Exercise: finding a wanted ionisation energy among films with (110) faces

Exercise: search 11 films with (110) faces for an ionisation energy of 5.4 eV. The tolerance is 0.1 eV. We calculate one candidate at a time with LDA in VASP 6.6.1.

For each candidate, the band gap is known from earlier work. We list them here.

<table>
<tr><th>candidate</th><th>crystal structure</th><th>film</th><th>band gap (eV)</th></tr>
<tr><td>CdF2(110)</td><td>fluorite</td><td>11.2 Å</td><td>2.9</td></tr>
<tr><td>Ge(110)</td><td>Ia-3</td><td>7.3 Å, H-capped</td><td>0.6</td></tr>
<tr><td>Zn2Ge2As3P(110)</td><td>–</td><td>8 Å, P at the surface</td><td>0.4</td></tr>
<tr><td>SrO(110)</td><td>rock salt</td><td>3.6 Å</td><td>1.9</td></tr>
<tr><td>CdTe(110)</td><td>zinc blende</td><td>11.3 Å</td><td>1.3</td></tr>
<tr><td>In3AsP2(110)</td><td>–</td><td>12 Å, As at the surface</td><td>0.9</td></tr>
<tr><td>GaN(110)</td><td>zinc blende</td><td>6.3 Å</td><td>1.7</td></tr>
<tr><td>RbBr(110)</td><td>CsCl type</td><td>5.6 Å</td><td>3.7</td></tr>
<tr><td>In5Bi2Sb3(110)</td><td>–</td><td>11 Å, Bi at the surface</td><td>0.4</td></tr>
<tr><td>Mg2Ge(110)</td><td>antifluorite</td><td>13.5 Å</td><td>0.4</td></tr>
<tr><td>GaSb(110)</td><td>zinc blende</td><td>4.3 Å</td><td>0.9</td></tr>
</table>

Earlier results for films with (110) faces show a trend. Those with a larger band gap mostly have a higher ionisation energy. We use this to guide the choice.

1. We start with GaN(110). The calculation gives 6.1 eV.
2. The last result lies above the target. We pick In3AsP2(110), since its band gap of 0.9 eV is smaller. Its result is 5.1 eV.
3. The linear estimate gives a band gap of 1.1 eV. The best match left is CdTe(110), at 1.3 eV. The calculation gives 5.4 eV.

This lies within the tolerance. The search therefore stops at this crystal.